## Matching a target change in volume per atom within a set of point defects in crystals that contain nitrogen

The task is to find, among 11 point defects in crystals that contain nitrogen, a crystal whose change in volume per atom is 1.10 % within 0.20 %. We use r2SCAN in VASP and calculate one candidate after the other.

The table below lists the distance to the site's neighbours for each candidate, taken from earlier calculations.

| candidate | crystal structure | defect | mean distance to neighbours (Å) |
|---|---|---|---|
| Zr4TiN5 | R-3m | 20% S | 2.658 |
| SiN2 | Pa-3 | Al-doped, cell of 24 atoms | 1.965 |
| Zr3CN | R3c | P-doped, cell of 30 atoms | 2.497 |
| Hf2CN | P2/m | S-doped, cell of 24 atoms | 2.460 |
| Ge2SiN4 | R3m | Ga-doped, cell of 28 atoms | 1.930 |
| ZrTiCN | R3m | F-doped, cell of 28 atoms | 2.399 |
| Al3Ga2InN6 | Cm | C-doped, cell of 36 atoms | 2.044 |
| TiNbMo2N4 | P2/m | 25% W | 2.176 |
| Hf3N4 | I-43d | Y-doped, cell of 28 atoms | 2.406 |
| BaSi6N8 | Imm2 | 6.25% C | 1.816 |
| Ge3N4 | Fd-3m | 6.25% Cl | 2.490 |

Earlier results tell us something useful here: among point defects in crystals that contain nitrogen, the change in volume per atom is mostly larger when the distance to the site's neighbours is larger. The choice of candidates follows this trend.

We start with Al-doped SiN2. Its change in volume per atom is 1.86 %.

That is too high, so the next candidate should have a smaller distance to the site's neighbours: Ga-doped Ge2SiN4, with 1.930 Å. It gives 2.26 %.

Unexpectedly, Ga-doped Ge2SiN4 lands further from the target than before. The distance to the site's neighbours alone does not decide the result. We keep searching. Since we are above the target, we move to a smaller distance to the site's neighbours and try BaSi6N8 with 6.25% C, with a distance to the site's neighbours of 1.816 Å. This gives 1.21 %.

This lies within the tolerance of the target, so we have found our crystal.